The task is to find, among 8 crystals of space group P-43m that contain sulfur, one with a Debye temperature of 553.00 K to within 20.00 K. I run PBEsol in Quantum ESPRESSO 7.5 for one candidate after another.

From earlier calculations I already have the mean nearest-neighbour distance for every candidate:

```
candidate  mean nearest-neighbour distance (Å)
Be4TeS3                                   2.16
Zn4SeS3                                   2.34
Li3NbS4                                   2.36
Cd4SeS3                                   2.54
Cs4SeS4                                   2.87
Hg4SeS3                                   2.57
NbCu3S4                                   2.32
Be4SeS3                                   2.12
```

Earlier results for crystals of space group P-43m that contain sulfur show that those with a larger mean nearest-neighbour distance mostly have a smaller value of Debye temperature. I use this to choose the next candidate.

For Be4SeS3, the first candidate, the Debye temperature comes out as 617.62 K. Above the target. A crystal with a larger mean nearest-neighbour distance comes next, Be4TeS3 with 2.16 Å, giving 540.01 K. This is the crystal I was looking for, so the search ends here.